Sought: the biaxial strain in the (0001) plane that gives LaSb5O12 (R-3m) a mean nearest-neighbour distance of 2.0253 Å ± 0.0008 Å. Method: CHGNet 0.3.0+D3(BJ). Program: the chgnet package. Calculations are available only at -2.4, -1.2, 0, +1.2 and +2.4 %.

The search begins at 0 % with a result of 2.0305 Å. It is known that stretching a crystal usually moves its atoms apart. As the value so far is too high, the search continued with −2.4 %. The result was 2.0214 Å. The straight line through the previous two results meets the target at roughly −1.4 %, so the next run is at −1.2 %, the closest setting available. It gives 2.0251 Å. This meets the target within the tolerance. No further runs were made.